Using PET-MAD-S 1.6 in UPET, we determine the biaxial strain in the (0001) plane at which Hf5CN4 (R-3m) attains a mean nearest-neighbour distance of 2.2567 Å, to within 0.0010 Å. We compute this quantity only at -2.4, -1.6, -0.8 and 0 %.

At 0 %, the calculation yields 2.2631 Å.
The value so far is too high. Since stretching a crystal usually moves its atoms apart, the next run uses -1.6 %, which gives 2.2502 Å.
From a linear estimate, the target lies at about -0.79 %. The nearest setting we can use is -0.8 %, and it yields 2.2566 Å.
With 2.2566 Å at -0.8 %, the result matches the target of 2.2567 Å, and the search takes three runs.